### Search over share of Mg replaced by Cd for a chosen density of MgO (rock salt)

Calculations with PBE in Quantum ESPRESSO 7.5 are used to find the share of Mg replaced by Cd at which MgO (rock salt) has a density of 7.9 g/cm³, within 0.2 g/cm³. Only the settings 0, 25, 50, 75 and 100 % are supported for runs.

The initial run is made at 25 % and gives 4.7 g/cm³.

With one result too low and no direction known, the next run goes to 0 %. It gives 3.5 g/cm³.

The last two runs define a straight line that meets the target at about 92 %. The nearest possible setting, 100 %, yields 7.9 g/cm³.

With this result inside the tolerance, the workflow finishes after three runs.

The following table records every run in the sequence in which it was carried out.

| share replaced (%) | density (g/cm³) |
|---|---|
| 25 | 4.7 |
| 0 | 3.5 |
| 100 | 7.9 |